# The effective electron mass across crystals of space group Pm that contain nitrogen and a match to the target

The question was which of these 9 crystals of space group Pm that contain nitrogen reaches an effective electron mass of 0.095 mₑ, give or take 0.008 mₑ. I worked through them one by one with LDA in CP2K 2026.2. Before these calculations I had relaxed the crystal structures with PBE.

Earlier calculations give the band gap for each candidate, as follows:

| candidate | band gap (eV) |
|---|---|
| Ga3InN4 | 0.8 |
| Al4GaInN6 | 2.1 |
| ScGa2BN4 | 2.2 |
| Si3Ge3N8 | 3.2 |
| Si3GeSn2N8 | 1.9 |
| Al2GaN3 | 3.1 |
| Si2GeSn3N8 | 1.2 |
| Sc4AlGa3N8 | 2.6 |
| ZrSi3Ge2N8 | 2.2 |

I chose with one rule in mind: for crystals of space group Pm that contain nitrogen, earlier results show the band gap and the effective electron mass mostly rise together, so a larger band gap points to a larger effective electron mass. I began with ZrSi3Ge2N8 and found an effective electron mass of 0.546 mₑ. The result exceeded the target, and a candidate with a smaller band gap was chosen, Ga3InN4 at 0.8 eV. This gave 0.101 mₑ. That makes this the crystal I was after, matching 0.095 mₑ closely enough.